This section describes a search for the share of Te replaced by S that brings the volume per atom of CdTe (zinc blende) to 27.39 Å³, within a tolerance of 0.50 Å³. All runs used RPBE+D3 in GPAW 26.7.0. Only the settings 0, 25, 50, 75 and 100 % are accessible in these calculations.

The search begins at 50 %, with a result of 30.03 Å³. The result is too high, but with only one point the direction of change is unknown. A second run at 0 % gives 35.34 Å³. Fitting a straight line to the last two points gives an estimate of about 75 %. The next run is at the nearest available setting, 75 %, and gives 27.65 Å³. With this, the target of 27.39 Å³ is met within the tolerance, and the search is finished after three runs.